For AuSbSeS (Amm2), we look for the pressure that gives a mean nearest-neighbour distance of 2.653 Å within 0.003 Å. The mean nearest-neighbour distance is calculated with CHGNet 0.3.0, using the chgnet package. For this question, the set of allowed settings is fixed: 0, 0.5, 1 and 2 GPa.

The first run, at 0.5 GPa, gives 2.670 Å. At this point the result is too high. It is known that pressure usually brings the atoms closer together. Applying this, the next setting is 1 GPa, and the run gives 2.658 Å. Continuing in the same direction, we run at 2 GPa. The result is 2.645 Å. Here the search stops without success. The closest result is 2.658 Å, from 1 GPa. It is one of two neighbouring settings, 1 GPa and 2 GPa, whose results lie on either side of the target of 2.653 Å. Neither is within the tolerance. A straight line between these two results meets the target at about 1.38 GPa.